**Which of the crystals that contain silicon reaches the wanted minimum optical phonon frequency?**

Among 9 crystals that contain silicon, we look for a minimum optical phonon frequency of 186.3 cm⁻¹, within 4.0 cm⁻¹. One candidate at a time, PBEsol calculations in GPAW give the minimum optical phonon frequency.

Earlier calculations give the volume per atom for every candidate, as the following table shows.

| candidate | volume per atom (Å³) |
|---|---|
| Si3Pb (P-4m2) | 24.1 |
| Co4Si3Ge (R3) | 11.0 |
| Si3GeC2 (I-4m2) | 13.2 |
| SiGe (Pmna) | 21.4 |
| NiIrSi4 (P4/mmm) | 14.2 |
| TaPtSi (half-Heusler) | 17.6 |
| TaSi3Ge4 (P-43m) | 22.6 |
| Si3Ge (Pmn2_1) | 20.8 |
| NiPdSi2 (P4mm) | 12.8 |

Among crystals that contain silicon, a larger volume per atom mostly goes with a lower minimum optical phonon frequency, according to earlier results. This guides which candidate we try.

The first candidate is SiGe, and its minimum optical phonon frequency comes out as 70.4 cm⁻¹.

The value falls short, and Co4Si3Ge (volume per atom 11.0 Å³, which is smaller) comes next, giving 183.5 cm⁻¹.

That makes this crystal the one we want, and we stop here.